Finding the biaxial strain in the (0001) plane that gives TiCd2SnO6 (R3) a chosen in-plane stress

At which biaxial strain in the (0001) plane does the in-plane stress of TiCd2SnO6 (R3) reach 5.962 GPa, within 0.600 GPa? Calculations with PET-OMAD-S in UPET 0.3.1 answer this. Calculations are available only at -2, -1, +1 and +2 %.

The first run, at -2 %, gives -5.963 GPa. -1 % comes next and gives -2.920 GPa. It was chosen because the value so far is too low and more stretching needs more tensile stress. The last two runs, joined by a straight line, point to about +1.9 %. At +2 %, the nearest available setting, the value is 5.763 GPa. The search therefore ends, since the result is within the tolerance.

Below, each run appears in the order in which it was made.

```
strain (%)  in-plane stress (GPa)
-2                         -5.963
-1                         -2.920
2                           5.763
```